Finding the biaxial strain in the (001) plane that gives ScTi3N4 (Pm-3m) a chosen in-plane stress

The goal here is to find the biaxial strain in the (001) plane at which ScTi3N4 (Pm-3m) has an in-plane stress of 10.233 GPa, within 1.000 GPa. We answer this with PET-OMAD-S, using UPET 0.3.1. The runs can only be made at the following settings: -2, -1, +1 and +2 %.

As a starting point, we take −2 %. The result is −14.548 GPa. At this point the value is too low. It is known that more stretching needs more tensile stress, so the search moves to −1 %. The result there is −6.701 GPa. The last two runs define a straight line, which crosses the target at about +1.2 %. At +1 %, the nearest available setting, the result is 5.415 GPa. A linear estimate from the last two runs puts the target near +1.8 %. The nearest setting we can use is +2 %. It gives 10.084 GPa. With this result close enough to 10.233 GPa, the search ends after four runs.

The table below lists all the runs described above, in the order in which they were carried out.

```
strain (%)  in-plane stress (GPa)
−2                        −14.548
−1                         −6.701
1                           5.415
2                          10.084
```